At what biaxial strain in the (0001) plane does the minimum direct gap of CdCN2 (R-3m) come to 2.37 eV, within 0.01 eV? The runs below, done with PBEsol in the unnamed code, answer this. Keep in mind that we can run it at -1, -0.5, 0, +0.5 and +1 %, and at no other setting.

Starting at 0 %, the result was 2.39 eV.

This is above the target, but a single run doesn't show which way to move. A second run at +0.5 % gave 2.36 eV.

This result is close enough to 2.37 eV, so no further runs are needed. The search took two runs in total.

Interpolating between the runs, exactly 2.37 eV would be reached at about +0.333 %.